## Selecting from films that contain tungsten by density of states near the Fermi level

The task is to find, among 13 films that contain tungsten, a crystal whose density of states near the Fermi level is 0.83 states/eV per atom, to within 0.02 states/eV per atom. Each candidate is calculated in turn with LDA in GPAW.

Earlier calculations already give the mean nearest-neighbour distance of each candidate, as listed in the table below.

| candidate | crystal structure | film | mean nearest-neighbour distance (Å) |
|---|---|---|---|
| TiWC2(10-10) | R-3m | 5.2 Å | 1.9677 |
| Nb2W7(001) | – | 14 Å, Nb at the surface | 2.7035 |
| VW3Si3Ge2(100) | – | 12 Å, V at the surface | 2.4872 |
| Nb2W3Mo2(100) | C2/m | 9.9 Å | 2.6535 |
| WMo(100) | Cmmm | 10.9 Å | 2.6397 |
| TiWSi4(110) | F222 | 8.0 Å | 2.4645 |
| WMoSi4(110) | P4/mmm | 6.8 Å | 2.5261 |
| Nb2W2Mo(100) | C2/m | 6.5 Å | 2.5876 |
| PtW3Si3Ge2(100) | – | 12 Å, Pt at the surface | 2.4963 |
| WSi2(110) | I4/mmm | 9.0 Å | 2.5078 |
| Nb2NiW3(100) | – | 10 Å, Ni at the surface | 2.5950 |
| WMo2(010) | Cmmm | 6.6 Å | 2.6333 |
| Nb2ReW3(100) | – | 10 Å, Re at the surface | 2.6323 |

Among films that contain tungsten, earlier results show a general pattern: where the mean nearest-neighbour distance is larger, the density of states near the Fermi level is mostly higher as well. This helps guide the search.

1. The first candidate is Nb2W7(001), with a density of states near the Fermi level of 0.92 states/eV per atom.
2. This is above the target. A smaller mean nearest-neighbour distance should help. WMo2(010) has a mean nearest-neighbour distance of 2.6333 Å, and its result is 0.84 states/eV per atom.

That is close enough to 0.83 states/eV per atom, and the search ends with this crystal.